**The minimum direct gap across films that contain indium: locating a target value**

Sequential HSE06 calculations in the unnamed code are used to identify, among 12 films that contain indium, a crystal with a minimum direct gap of 1.415 eV within 0.050 eV. The mean nearest-neighbour distance of the candidates, known from previous calculations, is listed below.

| candidate | crystal structure | film | mean nearest-neighbour distance (Å) |
|---|---|---|---|
| ScInSe2(11-20) | R3m | 9.6 Å | 2.67 |
| Ga2In2Te5S(010) | Cm | 4.2 Å | 2.56 |
| In2O3(11-20) | R-3c | 11.0 Å | 2.09 |
| Mg2InCuS4(100) | I-42m | 11.2 Å | 2.39 |
| InBiO3(11-20) | R3c | 11.7 Å | 2.10 |
| In2S3(11-20) | R-3c | 9.9 Å | 2.51 |
| ZnInAsTe(11-20) | R3m | 10.7 Å | 2.54 |
| ScInS2(11-20) | P6_3/mmc | 5.5 Å | 2.58 |
| ZnInAsSe(11-20) | R3m | 12.5 Å | 2.49 |
| In4AsP3(11-20) | P3m1 | 10.5 Å | 2.54 |
| In2CuAgTe2Se2(100) | C2 | 12.2 Å | 2.56 |
| In2GeTe(110) | I-42d | 9.0 Å | 2.69 |

Earlier results for films that contain indium show that a larger mean nearest-neighbour distance mostly accompanies a smaller minimum direct gap. This trend guides the choice of candidates.

For In2O3(11-20), the first candidate, the calculated minimum direct gap is 2.012 eV. This is above the target, so the next candidate has a larger mean nearest-neighbour distance: Mg2InCuS4(100), with a mean nearest-neighbour distance of 2.39 Å. It gives 2.530 eV. The result for Mg2InCuS4(100) moved away from the target, contrary to the rule of thumb, indicating that mean nearest-neighbour distance is not the only factor. Since the result is too high, the next candidate has a larger mean nearest-neighbour distance. In2GeTe(110), with 2.69 Å, gives 1.317 eV. The last two points, taken as linear, give a mean nearest-neighbour distance of about 2.67 Å for the target. The nearest remaining candidate, ScInSe2(11-20) with 2.67 Å, gives 1.419 eV. This crystal is therefore identified as the one sought, and no further candidates are examined.